At which biaxial strain in the (111) plane does NaBr (rock salt) reach a minimum optical phonon frequency of 125.0 cm⁻¹, within 0.6 cm⁻¹? We answer that by running PBE calculations in Quantum ESPRESSO. The runs are limited to -1.5, -0.75, +0.75 and +1.5 %, with nothing in between.

Starting at +0.75 %, we get 118.3 cm⁻¹.

We're under the target. To see which way things go, we try -1.5 %, and that gives 127.4 cm⁻¹.

From a straight line through the last two runs, the target should be around -0.91 %. We run at -0.75 %, the nearest available setting, and get 124.8 cm⁻¹.

-0.75 % works, giving 124.8 cm⁻¹. We needed three runs to get there.